At which thickness of a film with (110) faces does the surface energy of LiMgSb (half-Heusler) come to 0.582 J/m², within 0.006 J/m²? This is answered with calculations using PBEsol in SIESTA 5.4.2. At settings other than 6.7, 11.2, 15.6 and 20.1 Å, no runs could be done.

The search begins at 11.2 Å, and the result there is 0.474 J/m². Too low so far, and with only one run the direction is not known. A second run at 6.7 Å gives 0.581 J/m². The result lies close enough to 0.582 J/m² to count as a match, and the search stopped here.